**Ga3InSe4 (P3m1): finding the strain along [11-20] under uniaxial stress that gives the wanted volume per atom**

Using PET-OMat-S+D3(BJ) in UPET, I searched for the strain along [11-20] under uniaxial stress at which Ga3InSe4 (P3m1) has a volume per atom of 25.702 Å³, to within 0.020 Å³. The available runs cover -1.5, -0.75, 0, +0.75 and +1.5 % and nothing in between.

The first run, at 0 %, gives 25.604 Å³. At this point the value was too low, and it is known that stretching a crystal usually gives it more volume. Following that, I tried +0.75 %, which gave 25.691 Å³. This result meets the target within the tolerance, and two runs were enough.